### The mean nearest-neighbour distance of TiSi3O8 (P2/m) as a function of biaxial strain in the (001) plane

Target: a mean nearest-neighbour distance of 1.814 Å for TiSi3O8 (P2/m), within 0.001 Å. Setting: biaxial strain in the (001) plane. Method: revTPSS in VASP. Calculations are available only at 0, +0.5, +1 and +1.5 %.

The first run, at 0 %, gives 1.805 Å.

The value so far is too low. Since stretching a crystal usually moves its atoms apart, the next run uses +1 %. It gives 1.814 Å. The tolerance is met, and the search ends here.